Finding the biaxial strain in the (0001) plane that gives LiLa2FeO6 (R-3) a chosen strain normal to the plane

For LiLa2FeO6 (R-3), the question is which biaxial strain in the (0001) plane brings the strain normal to the plane to 0.786 %, within 0.200 %. Runs with PBEsol in VASP 6.6.1 settle it. We are restricted to the settings -2.4, -1.2, +1.2 and +2.4 %, since these are the only ones for which calculations can be run.

We begin at -2.4 % and obtain 1.759 %. The value so far is too high. Since a crystal that is stretched in a plane usually gets thinner across it, the next setting lies on the side that corrects this, and it is -1.2 %. It gives 0.857 %. That is within the tolerance, and the search stops here.